Screening of crystals that contain bromine for a specified band gap

This memo sets out a search among 11 crystals that contain bromine for a band gap of 4.260 eV within 0.080 eV, calculating one candidate at a time with PBE+D3(BJ) in VASP 6.6.1.

Previous calculations provide the volume per atom for each candidate, as follows.

```
candidate	structure	volume per atom (Å³)
CsCaBr3	P6_3/mmc	37.0
Zn2SbBr	R3m	28.6
TaBrN	P3m1	17.1
NbBi2SbBr2	P-6m2	25.9
YTaBr3Cl5	P1	30.0
Na2Tl2Br2O	I4/mmm	28.8
NiBrCl	R3m	21.3
Ti2Br3Cl5	P1	26.6
HfTiBrN2Cl	Pm	18.7
NbPBr	P3m1	20.0
BiSbSe2Br2	P2_1/m	28.7
```

Earlier results for crystals that contain bromine show that those with a larger volume per atom mostly have a larger band gap. This guides the choice of candidates. Starting with Zn2SbBr, the band gap comes out at 0.000 eV. This is below the target, so a crystal with a larger volume per atom was chosen next: CsCaBr3, whose volume per atom is 37.0 Å³. It gives 4.211 eV. The result lies within tolerance of the target of 4.260 eV, so the search closes with this crystal.